# Picking out one of the crystals of two elements by its minimum direct gap

The question is which of 9 crystals of two elements has a minimum direct gap of 4.60 eV, within 0.10 eV. The minimum direct gap is calculated for one candidate at a time with mBEEF in VASP 6.6.1. These calculations start from structures that had already been relaxed with HSE06.

For all candidates the mean atomic mass is known in advance, as shown in the following table.

```
candidate     structure  mean atomic mass (u)
ZnS              P6_3mc                    49
In2S3                Cc                    65
HfO2             P2_1/c                    70
TiO2               Pnma                    27
ZrO2             Pca2_1                    41
ZnTe             P6_422                    96
Li2O       antifluorite                    10
ZnSe                R3m                    72
TeO2           P4_12_12                    53
```

Earlier results for crystals of two elements show that those with a higher mean atomic mass mostly have a smaller minimum direct gap, which helps guide the choice of the next candidate.

Starting with Li2O, the calculation gives 6.54 eV. The result is too high, so a crystal whose mean atomic mass is higher comes next. That is ZrO2 (41 u), which gives 4.61 eV. This is the one we were after, which ends the search after two runs.